### Search over pressure for a target lattice parameter c of Re7Mo3 (P3m1)

Runs with PBEsol in VASP 6.6.1 were carried out on Re7Mo3 (P3m1) to find the pressure that gives a lattice parameter c of 22.552 Å, within 0.010 Å. The choice of setting is confined to 0, 2.5, 5, 7.5 and 10 GPa, as runs cannot be performed anywhere else.

A first run was made at 7.5 GPa, giving 22.493 Å.

The result so far is too low. Given that pressure usually shortens the lattice parameters, the appropriate next setting is 2.5 GPa, and the value obtained with it is 22.611 Å.

A straight line through the last two runs reaches the target at about 5.0 GPa. The nearest available setting, 5 GPa, was run next and gave 22.553 Å.

This agrees with the target of 22.552 Å within the tolerance. The search is therefore completed, after three runs.